At which biaxial strain in its plane does the mean nearest-neighbour distance of WSe2 (single layer) come to 2.543 Å, within 0.001 Å? This is answered with r2SCAN in VASP 6.6.1. Runs are available only at -0.5, 0, +0.5 and +1 %.

At 0 %, the first run gives 2.536 Å. The result so far is too low. Since stretching a crystal usually moves its atoms apart, the next setting is +0.5 %. It gives 2.539 Å. By a linear estimate from the last two runs, the target lies at about +1.17 %. The next run is at +1 %, the closest setting. It gives 2.543 Å. That is within the tolerance, so no further run is needed.